# Locating a crystal with a specified effective hole mass among crystals of space group I-42d

Of 10 crystals of space group I-42d, the aim was to identify one with an effective hole mass of 0.279 mₑ, to within 0.040 mₑ. The effective hole mass was obtained with PBEsol in ABINIT 10.8.3, candidate by candidate.

The table below lists the band gap of the candidates, as obtained in earlier calculations.

```
candidate,band gap (eV)
MgHfAs2,1.1
MgSiN2,3.4
CdGeP2,0.8
MgGeP2,1.3
GaAlAs2,1.2
GeS2,2.3
GaAlSb2,0.7
GaAlP2,1.5
LiGaTe2,1.7
GaAlN2,2.9
```

Previous results for crystals of space group I-42d indicated that the band gap and the effective hole mass mostly rose together, with a larger band gap usually meaning a larger effective hole mass. This informed the selection. The first candidate was GaAlAs2, whose effective hole mass came out as 0.159 mₑ. As the result lay below the target, GaAlP2 was taken next for its larger band gap of 1.5 eV, and it gave 0.275 mₑ. With this result the crystal being looked for had been found, after two runs.